**Finding the crystal among crystals of the CsCl type with the wanted maximum atomic spin moment**

The aim here is to find, among 10 crystals of the CsCl type, one with a maximum atomic spin moment of 2.681 μB to within 0.100 μB. Each candidate gets its own AM05 calculation in Quantum ESPRESSO, one after the other. Earlier calculations already give the volume per atom of each candidate, listed below.

| candidate | volume per atom (Å³) |
|---|---|
| FeRh | 12.995 |
| MnPd | 14.399 |
| MnHg | 16.893 |
| MnAu | 15.382 |
| TiCo | 12.572 |
| FeCo | 10.892 |
| AlFe | 11.450 |
| MnZn | 12.558 |
| CoPt | 12.992 |
| VFe | 11.363 |

We lean on earlier results for crystals of the CsCl type, in which a larger volume per atom mostly goes together with a larger maximum atomic spin moment.

1. We began with MnAu, whose maximum atomic spin moment comes out at 3.739 μB.
2. Too high. Going to a smaller volume per atom, we tried FeRh (12.995 Å³) and got 3.193 μB.
3. That is too high, so we moved to a crystal with a smaller volume per atom: MnZn, at 12.558 Å³. It gives 2.695 μB.

This crystal meets the target of 2.681 μB, which completes the search.